Which of these 14 crystals of space group Fm-3m has an electron mean free path at 300 K of 11.2 nm, to within 0.4 nm? To find out, we calculate the electron mean free path at 300 K for one candidate at a time, using r2SCAN in the unnamed code. For each candidate, the Drude plasma energy is already known from earlier calculations. The table that follows lists them.

```json
[
  {"candidate": "Nb3W", "Drude plasma energy (eV)": 8.604},
  {"candidate": "Nb3Mo", "Drude plasma energy (eV)": 8.623},
  {"candidate": "VMo3", "Drude plasma energy (eV)": 7.526},
  {"candidate": "TiMo3", "Drude plasma energy (eV)": 7.435},
  {"candidate": "YMg3", "Drude plasma energy (eV)": 4.697},
  {"candidate": "TaMo3", "Drude plasma energy (eV)": 7.434},
  {"candidate": "V3W", "Drude plasma energy (eV)": 7.857},
  {"candidate": "Nb3Ru", "Drude plasma energy (eV)": 5.894},
  {"candidate": "CaMg3", "Drude plasma energy (eV)": 5.006},
  {"candidate": "LaMg3", "Drude plasma energy (eV)": 4.145},
  {"candidate": "SrMg3", "Drude plasma energy (eV)": 4.448},
  {"candidate": "TaNb3", "Drude plasma energy (eV)": 8.948},
  {"candidate": "NbMo3", "Drude plasma energy (eV)": 7.773},
  {"candidate": "Ta3W", "Drude plasma energy (eV)": 8.371}
]
```

Among crystals of space group Fm-3m, a higher Drude plasma energy mostly goes together with a shorter electron mean free path at 300 K, as earlier results show. This gives us a useful hint for choosing the next candidate.

Our first choice is Ta3W, and the calculation gives 5.5 nm. Since the value is too low, a crystal with a lower Drude plasma energy is chosen next. This is Nb3Ru, with 5.894 eV, and it gives 11.4 nm. This falls within the tolerance, so the search is complete after two runs, and this crystal is our answer.